The task is to pick, from 11 crystals of space group P-6m2, one with a formation energy of −1.1005 eV/atom, allowing 0.1000 eV/atom either way. The formation energy of each candidate is calculated with PBE in the unnamed plane-wave code, one at a time.

We begin with what earlier calculations tell us: the mean nearest-neighbour distance of every candidate, shown in the table below.

| candidate | mean nearest-neighbour distance (Å) |
|---|---|
| LiY6Ag | 3.362 |
| ZnSnO2 | 2.232 |
| Al4P2S3 | 2.406 |
| PtRu5 | 2.642 |
| Eu3BiP | 2.975 |
| Lu2ScAlO6 | 2.017 |
| HfNb3C2N2 | 2.227 |
| ZnPd4Pb | 2.659 |
| Ti6GaPb | 2.890 |
| Sc2InCuO4 | 2.039 |
| GaInAg2O4 | 2.102 |

For crystals of space group P-6m2, earlier results show that the mean nearest-neighbour distance and the formation energy mostly rise together, so that a larger mean nearest-neighbour distance goes with a higher formation energy. We used this trend to pick the next candidate.

Our first choice is LiY6Ag, with a calculated formation energy of 0.0922 eV/atom.

Since we are above the target, we look for a smaller mean nearest-neighbour distance. For Ti6GaPb it is 2.890 Å, and the result is −0.1658 eV/atom.

That lies above the target, so we move to Al4P2S3, which has a smaller mean nearest-neighbour distance of 2.406 Å. The calculation gives −0.4822 eV/atom.

We need to bring the value down, so the next crystal should have a smaller mean nearest-neighbour distance. We pick GaInAg2O4 (2.102 Å) and get −1.0828 eV/atom.

This crystal is therefore the one we set out to find, with −1.1005 eV/atom as the target, and no further candidates needed checking.